This search looks for the biaxial strain in the (001) plane that gives K4SnS4 (P-43m) a volume per atom of 30.519 Å³, within 0.070 Å³. Each run is a calculation with PET-MAD-S 1.6 in UPET. Runs were possible at a fixed set of values, namely -1.5, -0.75, 0, +0.75 and +1.5 %.

We start at 0 %. The result is 30.384 Å³. The value stands too low at this point. Because stretching a crystal usually gives it more volume, the right move is clear. The search goes to +0.75 %. There it finds 30.733 Å³. No setting hits the target. The results for 0 % and +0.75 %, two neighbouring settings, bracket 30.519 Å³. Both miss by more than the tolerance. The nearest is 0 %, which gives 30.384 Å³. Drawing a straight line between the two results puts the target at roughly +0.29 %.